# SiGe2C (P-4m2): the biaxial strain in the (001) plane required for a specified mean nearest-neighbour distance

Calculations with revPBE+D3(BJ) in CP2K 2026.2 were used to establish the biaxial strain in the (001) plane at which SiGe2C (P-4m2) attained a mean nearest-neighbour distance of 2.117 Å, with a tolerance of 0.002 Å. The grid of settings comprised -2, -1, 0, +1 and +2 % only.

The initial setting was 0 %, giving 2.140 Å. The run so far had given a value that was too high. The next setting, -1 %, was taken on the side indicated because stretching a crystal usually moves its atoms apart. It yielded 2.129 Å.

The straight line through the previous two runs crossed the target at about -2.1 %. At -2 %, the setting nearest to this, the value was 2.118 Å. The value was within the tolerance, and the search was complete after three runs.